Among 10 crystals of space group Cm, we look for one with a minimum direct gap of 0.496 eV, to within 0.070 eV. Each candidate is calculated in turn with PBEsol, using VASP.

Earlier calculations give the volume per atom of each candidate, as listed below.

```
candidate    volume per atom (Å³)
Mg2GeSnO4                    12.8
Al3Ga3InSb7                  29.7
Al6GaSbAs6                   23.7
Zr2Sn2SeS7                   23.4
SnSeS                        24.8
GaIn4BP6                     21.8
Ga2BiN3                      13.6
Zn3Cd3SeS5                   22.5
LuScC3N6                     11.3
Ga4InBN6                     11.0
```

Among crystals of space group Cm, a larger volume per atom has mostly gone with a smaller minimum direct gap in earlier results. We use this to decide which candidate to try.

1. Our first choice is Al6GaSbAs6. The result is 1.019 eV.
2. We are above the target, so we move to a larger volume per atom and take Al3Ga3InSb7 (29.7 Å³). The result is 0.456 eV.

That settles it: Al3Ga3InSb7, at 0.456 eV, meets the target after two runs.